The task is to find the pressure at which W4SeS7 (P3m1) has a lattice parameter c of 23.90 Å, within 0.03 Å. The calculations use PBE+D3(BJ) in GPAW. The available settings are limited to 0, 0.5, 1 and 2 GPa.

The search begins at 0.5 GPa, which gives 24.26 Å.
So far the value is too high. It is known that pressure usually shortens the lattice parameters. This points to 2 GPa as the next setting. The result is 23.89 Å.
This matches the target of 23.90 Å within the tolerance. The search stops here.
An exact value of 23.90 Å would lie at about 1.959 GPa, by interpolation between the runs.